We determine the biaxial strain in the (001) plane at which KTaO3 (cubic perovskite) has a minimum direct gap of 2.769 eV. The tolerance is 0.002 eV. Calculations use PBE as implemented in GPAW. Calculations are available only at -2, -1, 0, +1 and +2 %.

The first run, at 0 %, gives 2.754 eV. This is below the target. We probe a second setting, -2 %, to find the trend. The result is 2.774 eV.

The results at -2 % and 0 % bracket the target. The next run uses -1 %, between the two. This yields 2.770 eV. The target, 2.769 eV, is thus met within the tolerance. In total the search took three runs. Between the runs, interpolation gives about -0.94 % for exactly 2.769 eV.